## The biaxial strain in the (110) plane required for a target mean nearest-neighbour distance of SiGe7 (P-43m)

The task is to find the biaxial strain in the (110) plane at which SiGe7 (P-43m) has a mean nearest-neighbour distance of 2.4189 Å, within 0.0020 Å, using PBEsol in GPAW 26.7.0. Calculations are available only at the following settings: -2, -1, 0, +1 and +2 %.

A first run is made at 0 %. It gives 2.4334 Å. The result is too high, and because stretching a crystal usually moves its atoms apart, the next setting is −1 %. It yields 2.4185 Å. This is within the tolerance, which ends the search after two runs. By interpolation, the setting for exactly 2.4189 Å is about −0.97 %.